The density of states near the Fermi level of WSi2 (I4/mmm) should reach 0.36 states/eV per atom, within 0.04 states/eV per atom. The thickness of a film with (001) faces needed for this is found by PBE calculations in FLEUR MaX-R8.1. The available settings are limited to 3.9, 7.8, 11.7 and 15.6 Å.

Starting at 11.7 Å, the result is 0.51 states/eV per atom. This is too high, and one run does not show which way to go. A second run at 15.6 Å gives 0.38 states/eV per atom. This lies within the tolerance, and the search is complete.